Target: an ionisation energy of 5.356 eV for AlGa2As3 (Imm2), within 0.007 eV. To get there, the thickness of a film with (100) faces is changed and each run is calculated in the unnamed code with r2SCAN+D3(BJ)-ATM. Calculations are limited to 4, 6, 8 and 10 Å.

At 6 Å the result is 5.373 eV. With the value above target, the next run goes to 4 Å to see the trend. It gives 5.601 eV. The result moved the wrong way. At 8 Å, on the other side, it is 5.355 eV. That is within the tolerance of the target, so the search stops here.